Target lattice parameter a of CsPbBr3 (Pnma): scan over share of Br replaced by I

The question was at which share of Br replaced by I the lattice parameter a of CsPbBr3 (Pnma) would come to 10.5270 Å, with a tolerance of 0.0300 Å. Calculations with PET-MAD-S 1.6 in UPET were used to answer it. Only the settings 0, 33.3, 50, 75 and 100 % were accessible to the calculations.

Starting at 0 %, the calculation returned 9.8500 Å. The first result, obtained at the end of the available range, was too low. Only one direction was left to search, and 33.3 % was tried next. It gave 10.0908 Å. A straight line through the last two runs reached the target at about 94 %. The nearest available setting was 100 %, which gave 10.6165 Å. The results at 33.3 % and 100 % bracketed the target. A run at 75 %, in between, gave 10.5431 Å. This was within the tolerance, and the search ended there.

The following table records every run, in the sequence in which it was done.

| share replaced (%) | a (Å) |
|---|---|
| 0 | 9.8500 |
| 33.3 | 10.0908 |
| 100 | 10.6165 |
| 75 | 10.5431 |